# Which of the crystals of three elements has the volume per atom we want

Here is how I searched the 11 crystals of three elements for one with a volume per atom of 20.7 Å³, to within 0.6 Å³. Each volume per atom was calculated separately with r2SCAN+D3(BJ) in the unnamed plane-wave code. Below is a table of the candidates with their mean atomic mass, known in advance.

```
candidate  structure  mean atomic mass (u)
ZrPt3S8        P-3m1                    78
VGeS4         I4_1md                    42
AlHO2         Cmc2_1                    15
ScNbO4          P2/c                    34
TeCO             R3m                    52
HfW2O8         P-3m1                    61
CuSn3O4         Pmm2                    60
TaAgO3         Fd-3m                    67
SiSbTe3          R-3                   107
In4CuAg         I422                   105
ZnSnN2         P-6m2                    53
```

The choice was guided by earlier results for crystals of three elements, where those with a higher mean atomic mass mostly also have a larger volume per atom.

The search began with ZrPt3S8, at 19.9 Å³. Since the result was below the target, I moved to In4CuAg, with a higher mean atomic mass of 105 u, and got 20.5 Å³. That makes this crystal the one being looked for, and the search stops here.